Finding the biaxial strain in the (001) plane that gives Ge3Sn3N8 (Pm) a chosen density

In this part I wanted to find out at which biaxial strain in the (001) plane the density of Ge3Sn3N8 (Pm) reaches 5.89 g/cm³, within 0.02 g/cm³. To answer this I ran calculations with PET-OMat-S+D3(BJ) in UPET. Runs were possible only at -3, -2, -1 and 0 %, so I had to choose from these values.

I began with a run at 0 %, which gave 5.69 g/cm³.
The value so far was too low. Since stretching a crystal usually lowers its density, I moved to -2 %, which gave 5.84 g/cm³.
A linear estimate from the last two runs put the target at about -2.7 %. I could not use that value exactly, so I ran -3 % instead and obtained 5.92 g/cm³.
Neither -3 % nor -2 % gives a result within the tolerance of the target, although the target of 5.89 g/cm³ lies between their results and the two settings are neighbours. The best I could get was 5.92 g/cm³ with -3 %. A straight line between the two results reaches the target at roughly -2.6 %.

I have collected every run in the following table, keeping the order in which they were done.

| strain (%) | density (g/cm³) |
|---|---|
| 0 | 5.69 |
| -2 | 5.84 |
| -3 | 5.92 |